## What biaxial strain in its plane gives MgSnO2 (single layer) the film height we want?

We want the biaxial strain in its plane at which MgSnO2 (single layer) has a film height of 6.62 Å, to within 0.01 Å, and we find it with PBE calculations in VASP 6.6.1. Only -2, -1, 0, +1 and +2 % are available as settings for the runs.

The search opens at −2 %, with a result of 6.92 Å. The opening run sat at one end of the range of settings, and its value was too high. With only one direction left to explore, we move to −1 %, which produces 6.83 Å. A straight line through the last two runs reaches the target at about +1.3 %. The nearest available setting is +1 %, which gives 6.69 Å. On a straight line through the last two points, the target sits at about +2.0 %. The closest setting available is +2 %, with a result of 6.62 Å. With this result inside the tolerance, the search is complete after four runs.